Target: a maximum zone-centre phonon frequency without LO shift of 653.6 cm⁻¹, within 20.0 cm⁻¹. Candidates: 10 crystals of 5 elements. Method: PET-OMat-S in UPET, one candidate per run.

The mean atomic mass is already known for every candidate:

```
candidate	structure	mean atomic mass (u)
Sr2Ti2Sb2OF2	I4/mmm	63.17
SrZrVPbO6	F-43m	53.30
ZrHfTaNbO8	Cmm2	55.96
Sc2NbVGa4Sb4	C222	83.31
Y4Sc2GaInN8	Pm	46.38
CoNiPdIrSi8	R3m	53.41
BaSrZrVO6	F-43m	46.31
Zr2Hf4SiGeO16	P-4m2	52.21
Al5In3Sb4P2N2	Cm	66.02
Zn3PbTe2SeS	Cm	96.20
```

Earlier results for crystals of 5 elements show that a higher mean atomic mass mostly goes with a lower maximum zone-centre phonon frequency without LO shift. This guides the choice.

The first run, on Al5In3Sb4P2N2, yields 566.9 cm⁻¹. Below the target. Next is Sr2Ti2Sb2OF2, whose mean atomic mass is lower at 63.17 u, giving 474.1 cm⁻¹. For Sr2Ti2Sb2OF2, the result moved away from the target. The mean atomic mass is only a rough guide, and another candidate comes next. A lower mean atomic mass should raise the result, so Zr2Hf4SiGeO16 (52.21 u) follows and gives 940.8 cm⁻¹. A straight line through the last two results puts the target at a mean atomic mass of about 58.95 u. Of the remaining candidates, ZrHfTaNbO8 comes nearest, at 55.96 u, and gives 664.3 cm⁻¹. With this result, the crystal sought is found after four runs.